We search for the pressure at which the mean nearest-neighbour distance of TaNbS5 (Amm2) reaches 2.3741 Å within 0.0020 Å, using optB88-vdW calculations in SIESTA 5.4.2. The available settings are limited to 0, 1.5, 3 and 6 GPa.

The first run, at 0 GPa, gives 2.3962 Å.

We know that pressure usually brings the atoms closer together. As the present value is too high, the search continues with 3 GPa and obtains 2.3736 Å.

The result meets the target of 2.3741 Å within the tolerance, so the search stops after two runs.